**Searching crystals of space group Cm for a given band gap**

This page records a search among 14 crystals of space group Cm for a band gap of 4.1 eV (tolerance 0.2 eV). Each candidate was calculated individually with PBE as implemented in GPAW. The crystal structures used here had previously been relaxed with LDA. The mean atomic mass is available for all candidates and is tabulated here.

```
candidate      mean atomic mass (u)
AlIn5Sb5P                     103.4
In2Cd3SnO8                     58.1
ScGa2PO7                       29.8
AlB5N6                         13.8
Cs2TiI2BrCl3                   83.7
AlGa3P4                        45.0
Ga2In4As3P3                    76.4
Ga5SbTe5Se4                    95.0
VCd2AsO7                       42.1
Zn5CdTeSe3S2                   72.3
Ga3AlN4                        36.5
Al2Ga3P5                       41.8
Cs2Zn2Sb2SeS5                  73.3
AlIn4Sb2P3                     82.3
```

The selection is guided by earlier results for crystals of space group Cm: in these, a higher mean atomic mass mostly goes with a smaller band gap. A first calculation on In2Cd3SnO8 yields 0.3 eV. As the result falls short of the target, the search moves to a lower mean atomic mass. The next candidate, AlB5N6 (13.8 u), yields 4.6 eV. The value lies above the target. ScGa2PO7, whose mean atomic mass is higher at 29.8 u, is therefore calculated next and gives 4.2 eV. This is the crystal that was looked for, and the search concludes after three runs.